The mean nearest-neighbour distance of crystals that contain calcium and the choice of a crystal

Among 15 crystals that contain calcium, we look for one whose mean nearest-neighbour distance is 1.9776 Å, to within 0.0500 Å. Each candidate is calculated in turn with PBEsol, using VASP. The following table lists the known mean atomic mass of every candidate.

\begin{tabular}{lrr}
\hline
candidate & structure & mean atomic mass (u) \\
\hline
Ca2AsBr & R-3m & 59 \\
Ca3BiN & Pm-3m & 69 \\
Ca2NiPtO6 & P-3m1 & 43 \\
BaCaHf2O6 & Pm & 63 \\
CaLa2SnO6 & P2\_1/c & 53 \\
Ca2MgP2O8 & R-3m & 23 \\
Ca2Pd2Ge & Fdd2 & 73 \\
CaMgO4 & P2\_1/c & 21 \\
CaCd2 & Imma & 88 \\
CaHfB4C4 & P4/m & 31 \\
SrCaN & P2/m & 47 \\
CaNdMg4 & F-43m & 47 \\
BaCaSnO4 & Cmc2\_1 & 51 \\
CaV4O8 & R-3m & 29 \\
SrCaHf2O6 & Amm2 & 58 \\
\hline
\end{tabular}

The choice is guided by what earlier results show for crystals that contain calcium: a higher mean atomic mass usually comes with a larger mean nearest-neighbour distance.

The search starts with Ca2Pd2Ge. Its mean nearest-neighbour distance is 2.6957 Å. To bring the value down, we move to a lower mean atomic mass and take SrCaN, at 47 u. The calculation gives 2.4573 Å. Too high. Following the rule of thumb, we choose CaV4O8, whose mean atomic mass of 29 u is lower, and find 1.9790 Å. The result meets the target of 1.9776 Å within the tolerance, and this crystal is the one sought.